Screening crystals of space group P3m1 for a target minimum optical phonon frequency

Which of 11 crystals of space group P3m1 has a minimum optical phonon frequency of 22.9 cm⁻¹, within 3.0 cm⁻¹? The minimum optical phonon frequency is calculated with PET-OMat-S in UPET 0.3.1, one candidate at a time.

Table: bulk modulus of each candidate, from earlier calculations.

```json
[
  {"candidate": "NiCuAg", "bulk modulus (GPa)": 135.2},
  {"candidate": "Al4GaBN6", "bulk modulus (GPa)": 199.9},
  {"candidate": "Hg3TeSe2", "bulk modulus (GPa)": 37.4},
  {"candidate": "Zn8Te3Se4S", "bulk modulus (GPa)": 50.5},
  {"candidate": "NiPtIr2", "bulk modulus (GPa)": 268.3},
  {"candidate": "Zr3Al2W3C4", "bulk modulus (GPa)": 183.1},
  {"candidate": "SiC2", "bulk modulus (GPa)": 244.9},
  {"candidate": "Ge2SnPb", "bulk modulus (GPa)": 40.5},
  {"candidate": "AlCuPt2", "bulk modulus (GPa)": 173.0},
  {"candidate": "Cr3Al2WC2", "bulk modulus (GPa)": 176.3},
  {"candidate": "Ga2BSbAs2", "bulk modulus (GPa)": 68.0}
]
```

Guide for the choice: in earlier results for crystals of space group P3m1, the minimum optical phonon frequency was mostly higher where the bulk modulus was higher.

First run: Zr3Al2W3C4, giving 52.6 cm⁻¹.

Since that is too high, NiCuAg, with a lower bulk modulus of 135.2 GPa, is next. Result: 80.4 cm⁻¹.

The result for NiCuAg moved away from the target, against the rule of thumb, so the bulk modulus is not all that matters. Since that is too high, Zn8Te3Se4S, with a lower bulk modulus of 50.5 GPa, is next. Result: 21.5 cm⁻¹.

This crystal matches the target value 22.9 cm⁻¹, so the search stops after three runs.